Runs at different values of the share of Al replaced by Ge were performed with MACE-MPA-0 in MACE 0.3.16 in order to bring the lattice parameter c of SrAl4 (I4/mmm) to 11.380 Å, within 0.004 Å. Runs are possible at 0, 2.78, 5 and 12.5 % only, and no other settings were considered.

At 12.5 %, a value of 11.292 Å is obtained. Since the value at the extreme setting used first was too low, the search was continued on the only remaining side, with 5 %. A value of 11.344 Å was obtained. Since the last step was in the right direction but insufficient, the setting is moved on to 2.78 %, giving 11.361 Å. Assuming a linear dependence between the last two points, the target would be reached at about 0.3 %. At 0 %, the nearest setting available, 11.381 Å is obtained. The result therefore agrees with the target of 11.380 Å within the tolerance, so no further runs were made. In total, four runs were required.

All runs described above are listed in the following table in the order in which they were performed.

| share replaced (%) | c (Å) |
|---|---|
| 12.5 | 11.292 |
| 5 | 11.344 |
| 2.78 | 11.361 |
| 0 | 11.381 |